Calculations with PBE, run in SIESTA, are used to find the biaxial strain in the (100) plane that gives HfNbC2 (P4/mmm) an in-plane stress of 8.9 GPa within 0.9 GPa. Calculations are possible at -1.6, -0.8, +0.8 and +1.6 % and at no other settings.

The initial run at -1.6 % gives a value of -10.0 GPa. The value obtained is too low. Physically, more stretching needs more tensile stress. The search accordingly proceeds to -0.8 %, with a result of -4.9 GPa. By a linear estimate from the last two runs, the target lies near +1.36 %. The closest available setting, +1.6 %, gives 8.9 GPa. This agrees with the target of 8.9 GPa within the tolerance. The search stops.

All runs described above are listed below in the order in which they were made.

<table>
<tr><th>strain (%)</th><th>in-plane stress (GPa)</th></tr>
<tr><td>-1.6</td><td>-10.0</td></tr>
<tr><td>-0.8</td><td>-4.9</td></tr>
<tr><td>1.6</td><td>8.9</td></tr>
</table>